# Finding the pressure that gives Si (Cmcm) a set minimum direct gap

The task: find the pressure that gives Si (Cmcm) a minimum direct gap of 0.420 eV, within 0.009 eV. We calculate with PBE in the unnamed plane-wave code. Our data set gives results at 0, 2, 4, 6 and 8 GPa only.

At 0 GPa the calculation gives 0.594 eV. The first run used a setting at one end of the range and gave a value that is too high. Only settings on one side remain. The next run therefore uses 2 GPa, which gives 0.546 eV. We draw a straight line through the last two results. It hits the target near 7.3 GPa. We run at 8 GPa, the closest setting, and get 0.419 eV. That is close enough to 0.420 eV, and we stop here after three runs.